Which of 12 crystals that contain tin has a formation energy of −0.6610 eV/atom, within 0.1000 eV/atom? This was determined by calculating the formation energy of one candidate at a time in MACE with MACE-MPA-0.

The following table lists the mean atomic mass of the candidates, which is known beforehand.

| candidate | structure | mean atomic mass (u) |
|---|---|---|
| BaCa2Sn3O9 | P4/mmm | 47.84 |
| ZrGe2Sn | P-4m2 | 88.80 |
| NaSn2As2 | R-3m | 82.05 |
| MgGe2SnO7 | C2 | 36.39 |
| ZrSn2Pb3O9 | Cmm2 | 72.95 |
| Au2PtSnO4 | P-3m1 | 96.47 |
| Hf3Ge4Sn | P-43m | 118.09 |
| Fe2GeSn | P-6m2 | 75.76 |
| Sc3SnB | Pm-3m | 52.88 |
| InAuPd3Sn | P3m1 | 124.96 |
| AuSn2BiO6 | Pmm2 | 73.94 |
| Zr3SnO8 | Pm-3m | 43.36 |

Previous results on crystals that contain tin were used as a guide. For these, a higher mean atomic mass has mostly been accompanied by a higher formation energy.

The search begins with Zr3SnO8. Its formation energy comes out as −2.9893 eV/atom.

To bring the result up, Hf3Ge4Sn was tried, having a higher mean atomic mass of 118.09 u. It gives 0.3638 eV/atom.

The linear estimate based on the last two points gives a mean atomic mass of about 95.25 u. Among the candidates not yet calculated, Au2PtSnO4 is closest at 96.47 u. It gives −0.6222 eV/atom.

This crystal meets the tolerance and is the one that was looked for.